The goal is a maximum zone-centre phonon frequency without LO shift of 386.49 cm⁻¹, within 20.00 cm⁻¹, among 13 crystals that contain oxygen. Each candidate is calculated in turn, using SevenNet-l3i5 in SevenNet. The table below lists the mean nearest-neighbour distance for each candidate, as known from earlier calculations.

```
candidate            mean nearest-neighbour distance (Å)
Sr3HfTi2O9 (P4/mmm)                                 2.14
ZrNbSi2O8 (I-4m2)                                   1.72
MgHg3O4 (Cmmm)                                      2.23
Sc3AlO6 (Pm)                                        2.00
YNbSi2O8 (I-4)                                      1.75
Mg6FeNiO8 (Fm-3m)                                   2.12
Na3AgO3 (P4_2/mnm)                                  2.15
RbBiO2 (R-3m)                                       2.59
YNbO4 (I-4m2)                                       2.04
CaHfSO2 (P4/mmm)                                    2.32
Al2Ga2GeO8 (C2/m)                                   1.86
Ba3MgP2O (P4/mmm)                                   2.58
KScIrO4 (I4mm)                                      2.02
```

The choice is guided by earlier results for crystals that contain oxygen: where the mean nearest-neighbour distance is larger, the maximum zone-centre phonon frequency without LO shift is mostly lower.

The first candidate is CaHfSO2, with a maximum zone-centre phonon frequency without LO shift of 487.16 cm⁻¹. Too high. Moving to a larger mean nearest-neighbour distance, we try Ba3MgP2O (2.58 Å) and get 445.97 cm⁻¹. Above target, so we choose a larger mean nearest-neighbour distance. RbBiO2 (2.59 Å) gives 370.97 cm⁻¹. That matches the target of 386.49 cm⁻¹, and the search among crystals stops here.